We now ask which of 11 films that contain niobium has a work function of 3.77 eV, within 0.05 eV, calculating the work function for one candidate at a time with PBE in VASP.

The table below gives the mean nearest-neighbour distance of every candidate, taken from earlier calculations.

| candidate | crystal structure | film | mean nearest-neighbour distance (Å) |
|---|---|---|---|
| NbMoCN(11-20) | P3m1 | 4.4 Å | 2.09 |
| TaNb2(001) | Fmmm | 14.0 Å | 2.81 |
| ZrNbSi2(11-20) | R-3m | 3.7 Å | 2.49 |
| Nb2W3(110) | – | 11 Å, Nb at the surface | 2.75 |
| ZrNb3Mn2(0001) | – | 11 Å, Zr at the surface | 2.66 |
| ZrNb(0001) | – | 8 Å, Nb at the surface | 2.81 |
| NbC(110) | zinc blende | 13.7 Å | 2.06 |
| HfNbC2(010) | Pmmn | 6.9 Å | 2.21 |
| NbMoAs4(100) | C2/m | 8.4 Å | 2.71 |
| NbCo3(0001) | P6_3/mmc | 4.1 Å | 2.44 |
| HfNbN2(11-20) | P-6m2 | 4.6 Å | 2.04 |

For films that contain niobium, earlier results suggest that the mean nearest-neighbour distance and the work function tend to rise together: a larger mean nearest-neighbour distance mostly comes with a larger work function. This helps us choose among the candidates. Beginning with Nb2W3(110), we find a work function of 4.56 eV. Since the result is too high, NbCo3(0001) comes next. Its mean nearest-neighbour distance of 2.44 Å is smaller. The calculation gives 4.64 eV. The rule of thumb fails for NbCo3(0001), whose result lies further from the target, and this reminds us that the mean nearest-neighbour distance is not the only influence. We carry on with the search. As the last result is too high, we pick HfNbN2(11-20), whose mean nearest-neighbour distance of 2.04 Å is smaller, and find 3.80 eV. The result lies close enough to the target of 3.77 eV, and this crystal is therefore the one sought.